Which of 12 crystals of space group C2 that contain phosphorus has a formation energy of -1.06 eV/atom, within 0.09 eV/atom? To find out, we calculate the formation energy with PBEsol in Quantum ESPRESSO 7.5 for one candidate after another.

Earlier calculations give the volume per atom for every candidate, as shown in the following table.

```
candidate,volume per atom (Å³)
AlIn4SbAs2P2,26.9
Cd4P6ICl,22.7
TaNbP2,15.5
Ga2In4As5P,25.8
AlGaP2O8,14.5
Ga3As2PO12,13.5
AlAgAs2P2,20.4
Al3As2PO12,13.6
Al3AsP2O12,13.4
Al2GaIn2P5,22.1
TaNb3P4,15.5
In5As3P2,27.0
```

We rely on a trend seen in earlier results for crystals of space group C2 that contain phosphorus. Those with a larger volume per atom mostly have a higher formation energy.

First we calculate Cd4P6ICl, which gives -0.33 eV/atom. The result lies above the target, so the search moves to a smaller volume per atom. AlAgAs2P2, at 20.4 Å³, gives -0.08 eV/atom. The rule of thumb fails for AlAgAs2P2, whose result lies further from the target. So the volume per atom is not the only thing that counts. We continue the search. Since the result exceeds the target, the next choice is AlGaP2O8, whose volume per atom of 14.5 Å³ is smaller. It yields -2.44 eV/atom. Too low. Moving to a larger volume per atom, the search takes TaNbP2, at 15.5 Å³, which returns -1.07 eV/atom. This is the crystal we were looking for, and the search ends here.